The volume per atom of NaInO (P4/mmm) as a function of biaxial strain in the (001) plane

This section reports on a search for the biaxial strain in the (001) plane at which NaInO (P4/mmm) attains a volume per atom of 17.255 Å³, with a tolerance of 0.050 Å³. All runs use PBE in SIESTA 5.4.2. The available settings are limited to -1.5, -0.75, 0, +0.75 and +1.5 %, and calculations at intermediate values are not possible.

The initial run was made at 0 % and produced 17.761 Å³. The value obtained so far is too high. Since stretching a crystal usually gives it more volume, the next run was made at -1.5 %, which gives 17.264 Å³. The search is therefore complete, having required two runs in total.